Calculations with PBE in CP2K, one candidate at a time, should find which of 13 crystals that contain chlorine has a band gap of 2.796 eV within 0.200 eV. We use crystal structures that r2SCAN relaxed beforehand.

The table below lists the mean atomic mass of each candidate, which is already known:

| candidate | structure | mean atomic mass (u) |
|---|---|---|
| CuBiCl4 | R-3m | 69.1 |
| Li3ScCl4F2 | I4/mmm | 24.6 |
| Cs3RbPt2Cl12 | P-4m2 | 72.2 |
| Rb2PtCl6 | Fm-3m | 64.3 |
| TaCl4 | P4/mcc | 64.5 |
| LiHgCl3 | cubic perovskite | 62.8 |
| CsTlCl3 | Fm-3m | 88.7 |
| ScAg3Cl4F2 | I4/mmm | 54.8 |
| Li2ICl | P4/mmm | 44.1 |
| Na3ScCl4F2 | I4/mmm | 29.4 |
| Cd4CCl4 | I4/mmm | 67.1 |
| CsRbSr2Cl6 | Amm2 | 60.6 |
| K3ScCl4F2 | I4/mmm | 34.2 |

The choice follows a trend from earlier results for crystals that contain chlorine: those with a higher mean atomic mass mostly have a smaller band gap.

Starting with TaCl4, we find a band gap of 0.000 eV.

The result lies below the target. We therefore turn to K3ScCl4F2, whose mean atomic mass of 34.2 u is lower, and obtain 4.282 eV.

A linear estimate gives a mean atomic mass of about 44.7 u. Li2ICl comes nearest among the remaining candidates, with 44.1 u, and its result is 4.703 eV.

The value for Li2ICl moves the wrong way. Clearly the mean atomic mass is not all that counts. Since the value is too high, we choose LiHgCl3, with a higher mean atomic mass of 62.8 u. The calculation gives 0.000 eV.

Joining the last two results by a straight line, we expect the target at a mean atomic mass of about 51.7 u. ScAg3Cl4F2, at 54.8 u, lies nearest and gives 2.660 eV.

That matches the target of 2.796 eV, and the search stops after five runs.